The candidates are 11 crystals that contain selenium. The goal is a mean nearest-neighbour distance of 2.688 Å, within 0.010 Å. Each candidate is calculated separately with rev-vdW-DF2 in VASP.

The mean atomic mass of every candidate is already known and is listed below.

```json
[
  {"candidate": "Ge2Pb2TeSe3 (Pm)", "mean atomic mass (u)": 115.5},
  {"candidate": "PtSnSe2S2 (Pm)", "mean atomic mass (u)": 89.3},
  {"candidate": "BePb4Se4S (I4mm)", "mean atomic mass (u)": 118.6},
  {"candidate": "W2Mo2Te7Se (P3m1)", "mean atomic mass (u)": 127.6},
  {"candidate": "WSe2 (R3m)", "mean atomic mass (u)": 113.9},
  {"candidate": "Lu2AlAuSe5 (P3m1)", "mean atomic mass (u)": 107.6},
  {"candidate": "ZrPt3Te3Se5 (P3m1)", "mean atomic mass (u)": 121.2},
  {"candidate": "VPt2Se3S3 (P3m1)", "mean atomic mass (u)": 86.0},
  {"candidate": "NbW3SeS7 (P3m1)", "mean atomic mass (u)": 79.0},
  {"candidate": "Hf2PtTe2Se4 (P3m1)", "mean atomic mass (u)": 124.8},
  {"candidate": "TiSnSe3S (Pm)", "mean atomic mass (u)": 72.6}
]
```

Earlier results cover crystals that contain selenium. They show that a higher mean atomic mass mostly comes with a larger mean nearest-neighbour distance. The workflow uses this to pick candidates.

The first candidate is BePb4Se4S. Its mean nearest-neighbour distance comes out as 2.633 Å. The target is higher than this result. The next choice is W2Mo2Te7Se, whose mean atomic mass is higher, at 127.6 u. It gives 2.704 Å. The linear estimate through the last two points is a mean atomic mass of about 125.6 u. No remaining candidate matches it exactly. Hf2PtTe2Se4 is nearest, at 124.8 u, and gives 2.696 Å. This crystal meets the tolerance. The search among candidates is complete.